### Sn2SeS (single layer): finding the biaxial strain in its plane that gives the wanted ionisation energy

The task: find the biaxial strain in its plane at which Sn2SeS (single layer) has an ionisation energy of 4.791 eV, within 0.020 eV. We use PBE0@PBE in GPAW 26.7.0 for each run. The structures used here come from an earlier relaxation with PBEsol. The calculations can be done at 0, +0.75, +1.5 and +2.25 %. No other settings are available.

We start at 0 %. The result is 4.692 eV.

The first run sat at one end of the settings, and the value was too low. There is nowhere to go but the other way. So the next run uses +1.5 %, which gives 4.894 eV.

The linear estimate from the last two runs is about +0.74 %. The nearest setting is +0.75 %. There we get 4.790 eV.

The search ends here, after three runs, since this result meets the target within the tolerance.